Which of 9 crystals that contain oxygen has a band gap of 1.58 eV, within 0.20 eV? The band gap is calculated with r2SCAN in the unnamed plane-wave code, one candidate at a time.

The table gives the mean atomic mass, already known, for every candidate.

```json
[
  {"candidate": "WO", "structure": "NiAs type", "mean atomic mass (u)": 99.92},
  {"candidate": "La2O3", "structure": "P-3m1", "mean atomic mass (u)": 65.16},
  {"candidate": "CO2", "structure": "Imma", "mean atomic mass (u)": 14.67},
  {"candidate": "SiO2", "structure": "Fddd", "mean atomic mass (u)": 20.03},
  {"candidate": "NiO", "structure": "CsCl type", "mean atomic mass (u)": 37.35},
  {"candidate": "CaO", "structure": "I4mm", "mean atomic mass (u)": 28.04},
  {"candidate": "GeSn3O8", "structure": "Pmm2", "mean atomic mass (u)": 46.40},
  {"candidate": "Ca2SeO", "structure": "P4/mmm", "mean atomic mass (u)": 43.78},
  {"candidate": "ZrSiO4", "structure": "I4_1/amd", "mean atomic mass (u)": 30.55}
]
```

Among crystals that contain oxygen, a higher mean atomic mass mostly goes with a smaller band gap, according to earlier results. The choice of candidate follows this.

The first calculation, for Ca2SeO, gives 2.51 eV. That is too high, so a crystal with a higher mean atomic mass comes next: GeSn3O8, with 46.40 u. It gives 1.51 eV. This crystal is the one that was looked for, so the search ends here.